A crystal with a band gap of 1.544 eV, to within 0.100 eV, is to be found among 12 crystals of space group C2/m. Each candidate is calculated in turn with PBEsol in Quantum ESPRESSO. Listed below, for each candidate, is the formation energy as obtained in earlier calculations.

| candidate | formation energy (eV/atom) |
|---|---|
| Zr4ZnPt | -0.46 |
| Ba3V4Pb3S16 | -1.00 |
| Ba3Nb4Pb3S16 | -1.05 |
| Cu3AuSn4 | -0.11 |
| YAlInN3 | -0.83 |
| Li3Co2NiO6 | -1.50 |
| TaWC2 | -0.24 |
| Sc2Si2O7 | -3.27 |
| Zr3Ti2O10 | -3.25 |
| Al2Ga2GeO8 | -2.35 |
| FePd3 | -0.06 |
| Na2MgGeO4 | -2.03 |

A trend known from earlier results for crystals of space group C2/m was used: a higher formation energy mostly goes with a smaller band gap. For the first candidate, Zr3Ti2O10, a value of 2.345 eV is found. A crystal with a higher formation energy is required, as the last value is too high. Al2Ga2GeO8, whose formation energy is -2.35 eV/atom, yields 2.989 eV. With Al2Ga2GeO8, the search moves away from the target, contrary to the rule of thumb. The formation energy is therefore not decisive on its own. The search is continued. Since the value is too high, a candidate with a higher formation energy is chosen. Ba3Nb4Pb3S16 (-1.05 eV/atom) gives 1.480 eV. The target of 1.544 eV is matched within the tolerance by this crystal, and the search was closed after three runs.